Among 10 crystals of space group P-3m1, I looked for one with a maximum atomic spin moment of 1.845 μB within 0.100 μB, calculating the maximum atomic spin moment with LDA in SIESTA 5.4.2 for one candidate at a time. For the geometries, I used structures relaxed beforehand with a different method, PBEsol.

Earlier calculations provide the density of states near the Fermi level for each of the candidates. These values are collected in the table below.

| candidate | DOS within 0.2 eV of the Fermi level (states/eV per atom) |
|---|---|
| Ti2CrN3 | 0.5 |
| Mg2CuO3 | 0.7 |
| NiPd | 2.0 |
| Ba2TiMnSe6 | 0.3 |
| CrFeTe2 | 0.5 |
| CaMn2Sb2 | 1.1 |
| TiNb2O6 | 0.7 |
| Na2MnN2 | 0.4 |
| NiIr | 1.6 |
| NiAg | 1.2 |

Within crystals of space group P-3m1, earlier calculations show that the maximum atomic spin moment mostly moves against the density of states near the Fermi level, such that a higher density of states near the Fermi level means a smaller maximum atomic spin moment. The search followed this trend.

My first calculation was for Na2MnN2, giving 2.530 μB. The value exceeds the target. I therefore chose a candidate with a higher density of states near the Fermi level, namely Mg2CuO3 (0.7 states/eV per atom), and obtained 0.578 μB. With the result too low, I selected Ti2CrN3, which has a lower density of states near the Fermi level of 0.5 states/eV per atom. It yielded 1.871 μB. This crystal is therefore the one I was looking for.